**Maximum zone-centre phonon frequency without LO shift as a selection criterion for crystals of space group Pm that contain nitrogen**

Among 13 crystals of space group Pm that contain nitrogen, one is sought whose maximum zone-centre phonon frequency without LO shift lies within 10 cm⁻¹ of 1006 cm⁻¹. The maximum zone-centre phonon frequency without LO shift is obtained candidate by candidate from PET-OMAD-S+D3(BJ) calculations in UPET.

For all candidates the mean atomic mass is available in advance:

```
candidate   mean atomic mass (u)
GeSn5N8                    55.59
ZrSiGeN4                   35.42
ScAl3In4N8                 43.58
TiSiGeN4                   29.23
SiGePbN4                   51.99
AlGa2BiN4                  53.93
HfSi5N8                    30.78
HfSiGeN4                   47.89
ScAl3B4N8                  17.57
Si5PbN8                    32.83
Si2GeSn3N8                 42.64
ZrSi5N8                    24.55
Hf5GeN8                    76.94
```

In earlier results for crystals of space group Pm that contain nitrogen, those with a higher mean atomic mass have mostly shown a lower maximum zone-centre phonon frequency without LO shift. The search makes use of this.

1. The first calculation, for AlGa2BiN4, yields 697 cm⁻¹.
2. The result falls short of the target. The next candidate is therefore ZrSi5N8, whose mean atomic mass is lower at 24.55 u, and it yields 1097 cm⁻¹.
3. The straight line through the two most recent results meets the target at a mean atomic mass of about 31.23 u. Nearest of the rest is HfSi5N8, at 30.78 u, with a result of 1104 cm⁻¹.
4. The value for HfSi5N8 departs from the target rather than approaching it, so the mean atomic mass is only a partial guide. With the result above the target, Si2GeSn3N8 follows, having a mean atomic mass of 42.64 u, which is higher. Its result is 964 cm⁻¹.
5. A linear estimate from the last two results places the target near a mean atomic mass of 39.08 u. The closest remaining candidate is ZrSiGeN4, at 35.42 u, which yields 1001 cm⁻¹.

As the value meets the target of 1006 cm⁻¹ within the tolerance, the search ends with this crystal.